Setting the minimum direct gap of Sn4Se5S3 (Cm) through adjustment of the biaxial strain in the (010) plane

Using VASP with PBEsol, a series of runs is made to locate the biaxial strain in the (010) plane at which the minimum direct gap of Sn4Se5S3 (Cm) matches 0.223 eV to within 0.009 eV. The available runs are restricted to -2, -1, 0, +1 and +2 %.

At -2 %, the starting point, the result is 0.315 eV. The first run was made at one end of the range of settings, and its value came out too high. Only settings on one side of it therefore remain, so -1 % was run next, giving 0.296 eV. On a linear estimate from the two most recent runs, the target lies near +2.8 %. A run at +2 %, the nearest available setting, gives 0.159 eV. The last two points, joined by a straight line, meet the target at around +0.6 %. Taking the nearest available setting, +1 %, the result is 0.207 eV. With the results at -1 % and +1 % on either side of the target, 0 % is chosen as a point in between, giving 0.252 eV. None of the available settings gives a result within tolerance. The nearest is +1 %, at 0.207 eV. The target, 0.223 eV, lies between the results for the neighbouring settings 0 % and +1 %, and a straight line between these reaches it at about +0.6 %.